## The electron affinity of sheets that contain selenium and the search for a set value

The search covers 10 sheets that contain selenium. Target: an electron affinity of 4.541 eV, within 0.060 eV. Each run is one LAK calculation in VASP for one candidate. The crystal structures were relaxed beforehand with PBE+D3(BJ).

From earlier calculations, the band gap of each candidate is known:

```
candidate	form	band gap (eV)
WMoSe4	2 layers	1.36
GaSe	parallel, Se over Se	2.45
Bi2Te2Se	3 layers	0.70
MoSe2	2 layers	1.30
ZrSn3Se8	2 layers	0.76
ZrHfSeS3	2 layers	1.25
HfSeS	single layer	1.27
Bi2TeSe2	3 layers	1.11
SnSe2	3 layers	1.24
GeSn2Se6	2 layers	0.88
```

For sheets that contain selenium, a larger band gap mostly means a smaller electron affinity. We use this to choose the next candidate.

For GaSe, the first candidate, the electron affinity is 3.444 eV. Below the target. Next candidate: WMoSe4, with a smaller band gap of 1.36 eV. Result: 3.813 eV. Since the result is too low, we choose a crystal with a smaller band gap. This is GeSn2Se6, at 0.88 eV. Its result is 5.282 eV. From a straight line through the two most recent points, a band gap of about 1.12 eV is expected to meet the target. Among those left, Bi2TeSe2 (1.11 eV) is nearest, and its result is 4.563 eV. That matches the target. The search stops here.